Which of 15 crystals of space group R3m has a minimum direct gap of 0.467 eV, within 0.100 eV? We calculate the minimum direct gap with PBE in CP2K 2026.2, one candidate at a time.

The next table collects the volume per atom for each candidate, as found in earlier calculations.

```
candidate    volume per atom (Å³)
Al2Ga2InAs5                  25.0
Sc2CO                        15.2
NaLaSeO                      22.7
LuAlO3                       11.6
CdSnSeS                      24.5
ScAlMgO4                     11.1
KNO3                         16.9
SrZrHfPbO6                   14.6
NaCoO2                        9.9
Al2SbP                       25.4
GeSnTeS                      27.5
KSe3Br                       36.6
Sn4SeS7                      25.3
Na2ZrAlBO6                   13.4
InBSbP                       22.6
```

For crystals of space group R3m, earlier results link a larger volume per atom to a smaller minimum direct gap in most cases. We let this steer the search.

We begin the search with LuAlO3 and obtain 3.714 eV. Too high. A larger volume per atom should help, so we try GeSnTeS (27.5 Å³) and get 0.472 eV. That value matches the target, 0.467 eV, and the search ends after two runs.